Calculations with PBEsol in VASP are used to find the biaxial strain in the (001) plane at which Ba2CaWO6 (Fm-3m) has an in-plane stress of -4.938 GPa, to within 0.400 GPa. The choice is limited to -1.6, -0.8, +0.8 and +1.6 %, because runs were possible only at these settings.

We start at +0.8 %, which gives 2.112 GPa. Up to this point the value was too high. It is known that more stretching needs more tensile stress, so the search moved to -0.8 % and obtained -2.327 GPa. From a straight line through the last two runs, the target should be reached near -1.74 %. The run at -1.6 %, the nearest available setting, gives -4.886 GPa. This is within the tolerance, so the search ended after three runs.